We now ask which of 12 sheets that contain selenium has a minimum direct gap of 0.88 eV, within 0.04 eV, calculating the minimum direct gap for one candidate at a time with LDA in CP2K 2026.2. Before starting, we list the mean nearest-neighbour distance of each candidate, which is known from earlier calculations.

```json
[
  {"candidate": "Mo2SeS3", "form": "single layer", "mean nearest-neighbour distance (Å)": 2.4033},
  {"candidate": "BiSb3Te4Se2", "form": "single layer", "mean nearest-neighbour distance (Å)": 2.9606},
  {"candidate": "Ge2Sb2Se5", "form": "2 layers", "mean nearest-neighbour distance (Å)": 2.7610},
  {"candidate": "ZrSe2", "form": "single layer", "mean nearest-neighbour distance (Å)": 2.6564},
  {"candidate": "GaBiTe2Se", "form": "single layer", "mean nearest-neighbour distance (Å)": 2.5955},
  {"candidate": "Ga4Se3S", "form": "2 layers", "mean nearest-neighbour distance (Å)": 2.3908},
  {"candidate": "ScSbTeSe2", "form": "single layer", "mean nearest-neighbour distance (Å)": 2.7726},
  {"candidate": "BiAs3Te4Se2", "form": "single layer", "mean nearest-neighbour distance (Å)": 2.7955},
  {"candidate": "Sc2Sb2Te2SeS3", "form": "single layer", "mean nearest-neighbour distance (Å)": 2.6494},
  {"candidate": "YBiSe2S", "form": "single layer", "mean nearest-neighbour distance (Å)": 2.7526},
  {"candidate": "Sb4Se3S3", "form": "2 layers", "mean nearest-neighbour distance (Å)": 2.5777},
  {"candidate": "Mo2TeSe3", "form": "single layer", "mean nearest-neighbour distance (Å)": 2.5402}
]
```

Among sheets that contain selenium, a larger mean nearest-neighbour distance has mostly gone together with a smaller minimum direct gap in earlier results. We use this trend to decide which candidate to try next.

For the first candidate, Ge2Sb2Se5, the minimum direct gap comes to 0.16 eV. Since the value is too low, the search turns to a smaller mean nearest-neighbour distance, choosing Sb4Se3S3 (2.5777 Å). It gives 0.99 eV. A straight line through the last two results puts the target at a mean nearest-neighbour distance of about 2.6020 Å. Of the crystals left, GaBiTe2Se comes nearest, with 2.5955 Å, and it gives 0.90 eV. The result lies close enough to the target of 0.88 eV, and this crystal is therefore the one sought.